The aim is to find, among 16 crystals that contain sulfur, a crystal with a band gap of 0.635 eV, to within 0.070 eV. Each candidate is calculated in turn with PBEsol in VASP.

Earlier calculations supply the following formation energies for the candidates.

| candidate | structure | formation energy (eV/atom) |
|---|---|---|
| LaYS3 | P3m1 | -2.10 |
| NaAgS | Cmcm | -0.57 |
| Mg3Pb3SeS5 | P3m1 | -0.94 |
| SnAsPS6 | R3 | -0.11 |
| TiZnCu2Se2S2 | Fmm2 | -0.66 |
| Cu3S2 | P4mm | -0.15 |
| LiPSO | P3m1 | -0.79 |
| LaNbS4 | I4_1/a | -1.33 |
| Mg4TeSeS2 | Cm | -1.19 |
| W2S3O3 | Cmmm | -1.09 |
| Mo6SnS8 | R-3 | -0.74 |
| Na6CS | P-6m2 | 0.15 |
| Cd4SeS3 | Pm-3m | -0.51 |
| CdS | NiAs type | -0.49 |
| ZnHgS2 | P-6m2 | -0.28 |
| Cd3HgSe3S | R3m | -0.47 |

Earlier results for crystals that contain sulfur show that those with a higher formation energy mostly have a smaller band gap. I use this to guide the choice.

Starting with Cd3HgSe3S, I obtain 0.173 eV.

Too low. I pick LiPSO, with a lower formation energy of -0.79 eV/atom, and get 1.411 eV.

Drawing a straight line through the last two points, I expect the target at a formation energy of roughly -0.59 eV/atom. I pick NaAgS (-0.57 eV/atom) and get 1.651 eV.

Against the rule of thumb, NaAgS moved the value away from the target. The formation energy does not decide everything. For CdS, chosen for its higher formation energy of -0.49 eV/atom after a result that was too high, the calculation gives 0.630 eV.

That puts it within the tolerance of the target, so this is the crystal sought, found after four runs.